## A search over pressure for a chosen volume per atom of ScNiSb (half-Heusler)

Calculations with PBEsol in SIESTA were used to determine at which pressure the volume per atom of ScNiSb (half-Heusler) came to 18.070 Å³, within 0.070 Å³. Runs were possible at 0, 2.5, 5, 7.5 and 10 GPa and at no intermediate or further settings.

Starting at 0 GPa, the first result was 18.219 Å³.

The result up to this point had been too high. As pressure lowers the volume per atom, 2.5 GPa lay on the side that should correct this, and it gave 17.883 Å³. The target of 18.070 Å³ lay between the results for 0 GPa and 2.5 GPa, which were neighbouring settings, but neither result was within the tolerance. The closer of the two was 0 GPa, with 18.219 Å³. A straight line between the two results reached the target at about 1.1 GPa.